At which thickness of a hydrogen-capped film with (111) faces does the band gap of C (diamond) equal 3.251 eV, within 0.010 eV? The question is answered by r2SCAN calculations in VASP. Runs are restricted to the settings 4.1, 6.2, 8.2 and 10.3 Å.

The search begins at 10.3 Å, where the result is 3.192 eV. The value from the first run was too low, and that run already used an extreme setting. So the search can only go one way. 6.2 Å comes next and gives 3.323 eV.

The results at 6.2 Å and 10.3 Å bracket the target. The intermediate setting 8.2 Å gives 3.245 eV. As this is within the tolerance of the target value, no further runs were made. The search required three runs.